Target: a volume per atom of 33.3 Å³ for BeBr2 (Ibam), within 0.3 Å³. I vary the share of Br replaced by I and calculate with PBE+D3(BJ), using the unnamed plane-wave code. I have no settings other than 0, 25, 50, 75 and 100 % to work with.

Starting point 50 %. Result: 30.4 Å³. The value is too low, and one run gives no direction. Second run at 0 %: 26.4 Å³. The last two points, joined by a straight line, put the target near 86 %. Closest available: 75 %. It gives 32.0 Å³. From a straight line through the last two runs: about 92 %. Next run at 100 %, the closest I can use. Result: 33.2 Å³. This result is within the tolerance, so no further runs are needed.

The runs described above, in the order they were made:

<table>
<tr><th>share replaced (%)</th><th>volume per atom (Å³)</th></tr>
<tr><td>50</td><td>30.4</td></tr>
<tr><td>0</td><td>26.4</td></tr>
<tr><td>75</td><td>32.0</td></tr>
<tr><td>100</td><td>33.2</td></tr>
</table>